Our goal is a substitution energy of 3.710 eV, within 0.200 eV, among 9 cadmium-doped crystals that contain oxygen. We compute the substitution energy of one candidate after another with PET-MAD-S 1.6 in UPET. The next table collects the change in volume per atom for each candidate, as found in earlier calculations.

```
candidate  crystal structure                      defect  change in volume (%)
Ba2AlSbO6              Fm-3m  Cd-doped, cell of 40 atoms                   4.3
GaInBi2O6                 R3  Cd-doped, cell of 30 atoms                  -2.3
LiCuO                 I4/mmm  Cd-doped, cell of 36 atoms                   1.7
NaNbO3                   R3c  Cd-doped, cell of 40 atoms                  -0.2
Ti4O5                   I4/m  Cd-doped, cell of 36 atoms                   2.3
InCuO2                  R-3m  Cd-doped, cell of 28 atoms                   1.5
MgZnO2                    Cm  Cd-doped, cell of 24 atoms                   2.7
LiTa2AgO6                 R3  Cd-doped, cell of 40 atoms                  -0.2
Na3InO2                 Pmmm  Cd-doped, cell of 24 atoms                   0.7
```

For cadmium-doped crystals that contain oxygen, earlier results link a larger change in volume per atom to a higher substitution energy in most cases. We let this steer the search. Our first choice, Cd-doped InCuO2, yields 0.059 eV. The result falls short, so we pick Cd-doped Ba2AlSbO6, whose change in volume per atom is larger at 4.3 %. We obtain 6.005 eV. Joining the last two results with a straight line, we expect the target near a change in volume per atom of 3.2 %. The nearest candidate left is Cd-doped MgZnO2, with 2.7 %. It yields 3.565 eV. This crystal meets the requirement, and we end the search.